Which of these 13 crystals of space group P1 has a band gap of 1.67 eV? We accept anything within 0.10 eV and check candidates one by one with PBEsol calculations in GPAW. Each candidate's mean nearest-neighbour distance is already known from earlier calculations, and the table collects them:

| candidate | mean nearest-neighbour distance (Å) |
|---|---|
| Si6Ge3Sn3N16 | 1.78 |
| Ge2BiSbTe5 | 2.85 |
| Rb4B4Se5S7 | 2.25 |
| TaV3O10 | 1.74 |
| MgZn3Cd4O8 | 2.02 |
| Si4Ge6SnPb | 2.43 |
| AuPtGe7Sn | 2.62 |
| Li2AlGaTe2Se2 | 2.50 |
| ZrHfTi2O8 | 1.91 |
| Zn2CdHg2PbS6 | 2.44 |
| Zn4TeSe2S | 2.40 |
| GeSnSeS3 | 2.29 |
| Ge2SnS2O4 | 1.89 |

For crystals of space group P1, earlier results suggest that a larger mean nearest-neighbour distance mostly goes with a smaller band gap. That tells us which candidate to try. The first candidate is Si6Ge3Sn3N16, which gives 2.54 eV. The result exceeds the target, so a larger mean nearest-neighbour distance is needed. MgZn3Cd4O8 has 2.02 Å and gives 0.20 eV. From the last two results, a straight line says we need a mean nearest-neighbour distance of roughly 1.87 Å. Among the remaining crystals, Ge2SnS2O4 is nearest with 1.89 Å. Its result is 1.63 eV. So this crystal is the one we wanted, and we are done.